## Searching among sheets that contain platinum for a given band gap

The task is to find, among 10 sheets that contain platinum, a crystal whose band gap is 0.69 eV within 0.03 eV. Each candidate is calculated in turn with PW91, using SIESTA.

From earlier calculations, the mean nearest-neighbour distance of each candidate is already known, as listed below.

```
candidate,mean nearest-neighbour distance (Å)
HfPt2S6,2.445
ZrPtSe4,2.600
PtTe2,2.736
ZrTiPtS6,2.458
PtS2,2.416
HfPtSe4,2.596
VPtSe2S2,2.460
PtSe2,2.555
PtSnSe4,2.588
ZrHfPtS6,2.481
```

Earlier results for sheets that contain platinum show that those with a larger mean nearest-neighbour distance mostly have a smaller band gap. We use this to guide the choice. Starting with PtSnSe4, the calculation gives 1.41 eV. Too high, so a larger mean nearest-neighbour distance is wanted. We take PtTe2 (2.736 Å), which yields 0.69 eV. The search is complete: PtTe2 gives 0.69 eV, found after two runs.